### Matching the ionisation energy to a target across films that contain aluminium

Task: among 10 films that contain aluminium, find one with an ionisation energy of 5.749 eV ± 0.040 eV. Each candidate is calculated separately with PBE in Quantum ESPRESSO.

For every candidate, the band gap is already available from previous calculations and is listed below.

| candidate | crystal structure | film | band gap (eV) |
|---|---|---|---|
| Al4GaN5(10-10) | – | 14 Å, Ga at the surface | 2.452 |
| AlGa3Sb2As2(11-20) | P3m1 | 10.5 Å | 0.880 |
| Al3Ga2As5(100) | I-4m2 | 8.1 Å | 1.134 |
| AlGa2As3(010) | Imm2 | 6.1 Å | 0.376 |
| AlGaIn2Sb4(11-20) | R3m | 9.1 Å | 0.773 |
| AlGaAsN(11-20) | R3m | 7.2 Å | 0.423 |
| Al3In2Sb4As(11-20) | R3m | 8.9 Å | 0.872 |
| ScAl3O6(10-10) | P-3m1 | 5.4 Å | 3.075 |
| InAlN2(11-20) | – | 7 Å, Al at the surface | 1.060 |
| Al3Ga2Sb4As(11-20) | R3m | 6.5 Å | 0.158 |

Earlier results for films that contain aluminium show that those with a larger band gap mostly have a higher ionisation energy. This guides the choice of candidates.

First run: ScAl3O6(10-10), giving 6.437 eV.

Above the target. Next is Al4GaN5(10-10), whose band gap is smaller at 2.452 eV, with a result of 5.868 eV.

The result is above the target. We move to a smaller band gap and take Al3Ga2As5(100) (1.134 eV), which gives 5.208 eV.

After three runs, the search ends without a match. The results so far and the search rule place the wanted band gap between 1.134 eV and 2.452 eV, but none of the untried candidates falls in that range. The closest result was that of Al4GaN5(10-10), at 5.868 eV.